Which pressure brings the volume per atom of HfAlPd2 (Heusler) to 15.033 Å³, give or take 0.050 Å³? The answer comes from LDA calculations in GPAW. Results are available for 0, 4, 8 and 16 GPa, and nowhere in between.

A first calculation at 0 GPa yields 15.644 Å³. The value so far is too high. Since pressure lowers the volume per atom, the next run uses 8 GPa, which gives 15.041 Å³. This is within the tolerance, so the search ends here.